At which strain along [11-20] under uniaxial stress does the transverse strain of Sc2GaInO6 (R3) come to 0.8 %, within 0.1 %? This question is addressed by MACE-MPA-0 calculations performed with MACE 0.3.16. Runs are available exclusively at -2.4, -1.2, +1.2 and +2.4 %, and no intermediate settings were examined.

A first run is performed at +2.4 % and gives -0.7 %. The result to date is too low. It is established that a crystal that is stretched in one direction usually shrinks across it, so the search continues with +1.2 %, for which a value of -0.4 % is obtained. A linear estimate from the two latest runs gives approximately -3.6 %. Running at the nearest available setting, -2.4 %, yields 0.8 %. The target is reproduced within the tolerance, and the search terminates at this point.